The lattice parameter c of Si5Ge3 (Cm) should come to 6.798 Å, give or take 0.040 Å. We vary the share of Si replaced by Sn and compute the lattice parameter c with PBE in CP2K. The search is limited to 0, 40, 60 and 80 %. Runs at other settings are not possible.

Starting at 80 % yields 7.607 Å. The first run used an end setting and gave a value that was too high. Only settings on one side remain. The next is 40 %, which gives 7.220 Å.

That is closer, but not there yet. Going further, to 0 %, gives 6.822 Å. This lies within the tolerance of the target. The search took three runs.